Calculations with PBE0@PBE in GPAW serve to locate the thickness of a hydrogen-capped film with (110) faces at which SiGe (zinc blende) reaches a minimum direct gap of 2.477 eV, within 0.070 eV. Structures used here come from an earlier relaxation with PBEsol. The available settings were limited to 3.9, 7.8, 11.7 and 15.7 Å.

The search begins at 3.9 Å, with a result of 3.541 eV.

With the first setting already at the limit of the range and its result too high, every remaining candidate lies on one side. Next in line is 7.8 Å, with a result of 2.485 eV. With this value inside the tolerance, the search stops after two runs.